Screening crystals of three elements for a given band gap

We search 8 crystals of three elements for a band gap of 2.9 eV, within 0.1 eV. Each candidate is calculated in turn with revPBE in FLEUR. A separate relaxation with LDA gave the crystal structures used here.

We already know the mean atomic mass of every candidate. The values are listed here.

| candidate | mean atomic mass (u) |
|---|---|
| ScInN2 (P4/mmm) | 47 |
| ZnIn2Te4 (I-4) | 115 |
| Mg3ZnSe4 (P4/mmm) | 57 |
| TiNbGa2 (Pmmm) | 70 |
| Sc3Ga3In2 (P-6m2) | 72 |
| Mg3ZnS4 (P4/mmm) | 33 |
| MnCo2Si (Heusler) | 50 |
| Mg3ZnO4 (P4/mmm) | 25 |

Among crystals of three elements, earlier results link a higher mean atomic mass to a smaller band gap in most cases. This guides the search.

1. For TiNbGa2, the first candidate, the band gap is 0.0 eV.
2. Since the result is too low, Mg3ZnS4 comes next. Its mean atomic mass of 33 u is lower. The calculation gives 1.2 eV.
3. The value falls short of the target. A lower mean atomic mass is called for. Mg3ZnO4 has 25 u and gives 2.9 eV.

This crystal meets the target of 2.9 eV. No more candidates need testing.